**Looking through sheets that contain oxygen for a given work function**

I used PBE+D3(BJ) in VASP 6.6.1 to find which of 10 sheets that contain oxygen reaches a work function of 5.109 eV. The tolerance was 0.100 eV, and each run covered one candidate.

From earlier calculations we have the mean nearest-neighbour distance for each candidate:

```
candidate                form  mean nearest-neighbour distance (Å)
NdIO             single layer                                 2.69
Sc4CCl4O         single layer                                 2.39
V2CO2                3 layers                                 1.82
CoO2       parallel, O over O                                 1.87
TiBrO                2 layers                                 2.18
CuSnO2               3 layers                                 2.02
Mn2FeO6              2 layers                                 1.90
Mn3CrO8              2 layers                                 1.91
TaNbO4               2 layers                                 2.03
FeCoO4               2 layers                                 1.88
```

Among sheets that contain oxygen, a larger mean nearest-neighbour distance mostly goes with a smaller work function. That is what earlier results show. It guided my choice here.

I started with Mn3CrO8, which gives 7.165 eV. Too high, so I picked Sc4CCl4O, whose mean nearest-neighbour distance is larger at 2.39 Å. Its result is 4.346 eV. A straight line through the last two results puts the target at a mean nearest-neighbour distance of about 2.26 Å. TiBrO comes nearest among those left, at 2.18 Å. It gives 4.777 eV. Joining the last two results with a straight line, the target falls at a mean nearest-neighbour distance of about 2.02 Å. Of the remaining crystals, CuSnO2 is closest, at 2.02 Å. It gives 5.135 eV. This is the one. The search among the crystals stops here.